We seek the biaxial strain in the (111) plane for which the calculated mean nearest-neighbour distance of CsSnBr3 (cubic perovskite) equals 3.1161 Å within 0.0007 Å. All runs use PBEsol in VASP 6.6.1. For this question, the available settings are -1.2, 0, +1.2 and +2.4 % only.

The search starts at 0 %. The result there is 3.1149 Å. So far the value is too low. It is known that stretching a crystal usually moves its atoms apart. The search therefore moves to +2.4 %, with the result 3.1195 Å.

With the target enclosed by the runs at 0 % and +2.4 %, we run at +1.2 %, which lies between them, and obtain 3.1166 Å. Since this value is within the tolerance, no further run is needed. In total, the search took three runs. By interpolation, 3.1161 Å itself corresponds to about +0.85 %.